The strain normal to the plane of MnIr (P4/mmm) as the biaxial strain in the (001) plane is varied

In this exercise we ask at which biaxial strain in the (001) plane the strain normal to the plane of MnIr (P4/mmm) reaches 2.112 %, within 0.200 %. We answer the question with PBEsol calculations in Quantum ESPRESSO 7.5. The set of possible settings is fixed: runs can be made at -2.4, -1.2, +1.2 and +2.4 %, but not at any other value.

Our first run is at −1.2 %, and it comes out at 0.995 %.

Since the value is too low and a crystal that is stretched in a plane usually gets thinner across it, there is no need to test settings on the other side. The next run, at −2.4 %, produces 1.989 %.

That is close enough to the target of 2.112 %, and the search stops after two runs.